Search among crystals of three elements for a target effective electron mass

Objective: identify which of 12 crystals of three elements has an effective electron mass of 0.29 mₑ, within 0.02 mₑ. The effective electron mass is calculated for one candidate at a time with LAK in VASP 6.6.1. The geometries are those obtained from an earlier relaxation with r2SCAN.

For each candidate, the minimum direct gap from earlier calculations is as follows.

```
candidate  structure  minimum direct gap (eV)
Zn2SnO4         Pbam                     2.29
Sc4InN5         I4/m                     2.02
HfSi4C5          R3m                     1.62
Si3SnO8        P-4m2                     4.23
Zn2CdTe3      Cmc2_1                     1.79
Si5Ge6Sn          Cm                     0.80
SiGeO4            Pc                     5.05
Si5GeP8           Cc                     1.08
SiCO4          P-6m2                     5.54
GaAlAs2           Cm                     1.82
AlGa3O6          R-3                     4.67
AlIn3N4           Pm                     1.06
```

Selection rule, valid for crystals of three elements: a larger minimum direct gap mostly indicates a larger effective electron mass, according to earlier results.

For SiGeO4, the first crystal calculated, the effective electron mass comes out as 0.53 mₑ.

To lower the result, Sc4InN5 is chosen, whose minimum direct gap is smaller (2.02 eV). Its value is 0.52 mₑ.

Above target. Selecting a smaller minimum direct gap: Si5Ge6Sn, minimum direct gap 0.80 eV, result 0.29 mₑ.

The search is complete: the crystal sought has been identified after three runs.